Among 10 crystals that contain bromine, we look for a band gap of 3.8 eV, allowing 0.2 eV. Candidates are calculated one after another with PBEsol in Quantum ESPRESSO. The table below lists the formation energy for every candidate, taken from earlier calculations.

| candidate | structure | formation energy (eV/atom) |
|---|---|---|
| NaZnHBr2 | Pmmm | −0.8290 |
| Ca2Mg2As2IBr | Pmm2 | −0.9786 |
| CsRbSI3Br3 | R3m | −0.9270 |
| LiBr | NiAs type | −1.6738 |
| Cu2BrCl | Pmc2_1 | −0.3630 |
| BaSrBrN | P2/m | −1.3637 |
| CaH12Br2O6 | P321 | −1.2798 |
| LiVBr4 | I4_1md | −1.1940 |
| CsRbInAgBr6 | F-43m | −1.2723 |
| Cs2Pb2Br3Cl3 | Pmm2 | −1.4840 |

Among crystals that contain bromine, a higher formation energy has mostly gone with a smaller band gap in earlier results. We use this to pick candidates. The first result, for CsRbInAgBr6, is 0.0 eV. The result is below the target. Next is LiBr, with a lower formation energy of −1.6738 eV/atom, giving 5.0 eV. A straight line through the last two results puts the target at a formation energy of about −1.5774 eV/atom. The closest remaining candidate is Cs2Pb2Br3Cl3 (−1.4840 eV/atom), which gives 1.7 eV. The search closes here with no crystal found. Based on the results and the search rule, the wanted crystal should have a formation energy between −1.6738 eV/atom and −1.4840 eV/atom. No remaining candidate lies there, and the nearest value came from LiBr, with 5.0 eV.